### Tuning the mean nearest-neighbour distance of La2AlRuO6 (I4/m) by strain along [001] under uniaxial stress

For La2AlRuO6 (I4/m), the question was at which strain along [001] under uniaxial stress its mean nearest-neighbour distance would equal 2.045 Å, to within 0.001 Å. Runs with PBE in the unnamed plane-wave code were made to answer it. The calculations were restricted to the settings -2.4, -1.2, 0, +1.2 and +2.4 %, and no other values were accessible.

Starting at −1.2 %, the first result was 2.028 Å. The value so far was too low. Since stretching a crystal usually moves its atoms apart, the next run used +1.2 %, which gave 2.043 Å. That step moved towards the target without reaching it, and a run further on, at +2.4 %, gave 2.046 Å. The result lay within the tolerance of the target, so the search for 2.045 Å was complete after three runs.